**Searching point defects in crystals that contain oxygen for a target change in volume per atom**

Target: a change in volume per atom of 3.956 %, within 0.500 %. Candidates: 10 point defects in crystals that contain oxygen. Method: PBEsol+D3 in SIESTA, one candidate per run.

Earlier calculations give the distance to the site's neighbours of each candidate:

```
candidate  crystal structure                                                             defect  mean distance to neighbours (Å)
Bi2SeO2               I4/mmm                                                             10% Ga                             1.93
MgZnO2                Pmn2_1                      25% Al, +2% biaxial strain in the (001) plane                             1.83
LiO                 P6_3/mmc                                          K-doped, cell of 32 atoms                             2.28
SrCaAu4O8                I-4                                                           12.5% Cl                             2.36
SiO2                   I-42d  Al-doped, +1% biaxial strain in the (001) plane, cell of 24 atoms                             1.75
Si2GeSnO8               Cmm2                                                            12.5% H                             2.04
Ba2PbO4               I4/mmm                                                           12.5% Cl                             2.68
MgZn4O5                I-4m2                                                             25% Al                             1.84
ZnO                 wurtzite                                                            5.56% N                             1.92
AlInCdO4                Imma                                         Ga-doped, cell of 28 atoms                             1.98
```

For point defects in crystals that contain oxygen, earlier results show distance to the site's neighbours and change in volume per atom mostly rising together. A larger distance to the site's neighbours therefore points to a larger change in volume per atom.

The first run, on MgZn4O5 with 25% Al, yields 0.493 %. Below the target. Next is Ga-doped AlInCdO4, whose distance to the site's neighbours is larger at 1.98 Å, giving -1.244 %. Contrary to the rule, the result for Ga-doped AlInCdO4 is further from the target. Other factors besides the distance to the site's neighbours play a part, and the search proceeds. A larger distance to the site's neighbours should raise the result, so SrCaAu4O8 with 12.5% Cl (2.36 Å) follows and gives 7.136 %. Drawing a straight line through the two latest points gives a distance to the site's neighbours near 2.22 Å, so K-doped LiO (2.28 Å) is next. It gives 10.427 %. Against the rule of thumb, K-doped LiO lands further from the target. The distance to the site's neighbours alone does not decide the outcome, and the search continues. Since the result lies above the target, Si2GeSnO8 with 12.5% H comes next, with a smaller distance to the site's neighbours of 2.04 Å. Its value is 4.258 %. This crystal is the one sought, and the search ends.